Finding a crystal with a given minimum direct gap among crystals that contain nitrogen

Of 12 crystals that contain nitrogen, which reaches a minimum direct gap of 0.862 eV (tolerance 0.200 eV)? Each candidate is calculated in turn with r2SCAN in the unnamed plane-wave code. Structures: relaxed with PBE before these calculations.

The mean atomic mass is already known for each candidate:

\begin{tabular}{lr}
\hline
candidate & mean atomic mass (u) \\
\hline
Sn3N4 (P6\_3/m) & 58.88 \\
YGa5N6 (P3m1) & 43.46 \\
ZrSi2Ge2SnN8 (Pm) & 37.39 \\
Si3N4 (I-43d) & 20.04 \\
YIn2BN4 (I4/mmm) & 48.17 \\
AlGa2N3 (P6\_3mc) & 34.74 \\
ScGa2N3 (P6\_3mc) & 37.74 \\
Ge3Sn3N8 (R3) & 49.01 \\
YSc7N8 (C2/m) & 32.23 \\
YGaIn2N4 (I4/mmm) & 55.54 \\
Si2GeN4 (Pm) & 26.40 \\
Si3N4 (P31c) & 20.04 \\
\hline
\end{tabular}

The choice of candidate relies on earlier results for crystals that contain nitrogen, in which a higher mean atomic mass mostly came with a smaller minimum direct gap.

1. For Si3N4 (I-43d), calculated first, the result is 4.825 eV.
2. The result is too high. The next candidate is Ge3Sn3N8, with a higher mean atomic mass of 49.01 u. It gives 0.817 eV.

The target was 0.862 eV, and this crystal meets it. Search stopped after two runs.